## A crystal with a chosen minimum direct gap among crystals that contain aluminium

Target: a minimum direct gap of 2.6 eV, within 0.1 eV. The candidates are 11 crystals that contain aluminium. Their minimum direct gap is calculated one by one with HSE06@PBE in GPAW 26.7.0. The crystal structures were relaxed beforehand with PBEsol.

Known values of the mean atomic mass for the candidates are these.

| candidate | mean atomic mass (u) |
|---|---|
| YAl6GaN8 (Pm) | 27 |
| Al3InAs4 (Cm) | 62 |
| Al2S3 (Cc) | 30 |
| CaZrAl2O6 (P4/mmm) | 28 |
| AlAgO2 (Pna2_1) | 42 |
| AlInAg2Se4 (I-4) | 84 |
| AlGaInP3 (C222_1) | 51 |
| AlHgBiTe4 (I-4) | 135 |
| TaAlO4 (Cmc2_1) | 45 |
| Al4GaSb5 (Imm2) | 79 |
| Al5InAs6 (P31m) | 58 |

Among crystals that contain aluminium, a higher mean atomic mass mostly goes with a smaller minimum direct gap. Earlier results show this. The choice of candidate follows from it.

The opening candidate is Al5InAs6, with a result of 2.2 eV. The result is too low. Next comes AlGaInP3, with a lower mean atomic mass of 51 u. Its value is 2.2 eV. The result is below the target. So a crystal with a lower mean atomic mass comes next: AlAgO2, at 42 u. It yields 2.6 eV. This is the crystal sought. The search is complete.